At what share of P replaced by As does LaP (rock salt) have a volume per atom of 28.03 Å³, within 0.09 Å³? PBEsol runs in VASP are used to find out. The available settings are 0, 25, 50, 75 and 100 %, and nothing in between can be run.

Run one: 0 %, giving 26.68 Å³. Already at an end of the range, the first run gave a value that is too low. That leaves settings on one side only. Next is 50 %, which gives 27.60 Å³. A straight line through the last two runs reaches the target near 73 %. The nearest available setting is 75 %, which gives 28.06 Å³. This lies within the tolerance. Done in three runs.